Matching a required ionisation energy of InCuPI (R3m) through the thickness of a film with (11-20) faces

Using LDA in the unnamed plane-wave code, we searched for the thickness of a film with (11-20) faces at which the ionisation energy of InCuPI (R3m) came to 5.19 eV, within 0.01 eV. For this question, the available settings were 6.2, 10.3, 14.5 and 18.6 Å, and each run used one of these values.

The search began at 10.3 Å, with a result of 5.10 eV. The value was below the target. Since one run could not show the direction, a second run was made at 18.6 Å, which gave 5.08 eV. The last step had moved the result away from the target, so the search turned to the other side. The run at 6.2 Å gave 5.19 eV. This was within the tolerance of the target, so the search ended.

The runs were recorded in the table below in the same order as they were made.

| thickness (Å) | ionisation energy (eV) |
|---|---|
| 10.3 | 5.10 |
| 18.6 | 5.08 |
| 6.2 | 5.19 |